Which of 10 crystals of space group C2/m has an electronic permittivity of 4.321, within 0.200? We calculate the electronic permittivity one candidate at a time with PBEsol in the unnamed code.

Previous calculations provide the following values of band gap for the candidates:

\begin{tabular}{lr}
\hline
candidate & band gap (eV) \\
\hline
Al2GaCu3S6 & 0.94 \\
Y2ScInN4 & 0.88 \\
SiGe4SnN8 & 1.45 \\
MgC2 & 2.15 \\
LaMg2TaO6 & 3.10 \\
CsTlO & 1.38 \\
Sc3Al2N5 & 0.49 \\
LuYO3 & 4.14 \\
Mg6TeSe5 & 1.36 \\
Al2GaAg3O6 & 1.26 \\
\hline
\end{tabular}

Among crystals of space group C2/m, previous calculations indicate that those with a larger band gap tend to have a lower electronic permittivity. The search uses this trend.

The first candidate is Al2GaAg3O6, with an electronic permittivity of 6.116.

The value is too high. Next comes MgC2, with a larger band gap of 2.15 eV, giving 4.697.

Too high: the next candidate needs a larger band gap. LaMg2TaO6, at 3.10 eV, yields 4.234.

The search ends with LaMg2TaO6, whose result of 4.234 matches 4.321 after three runs.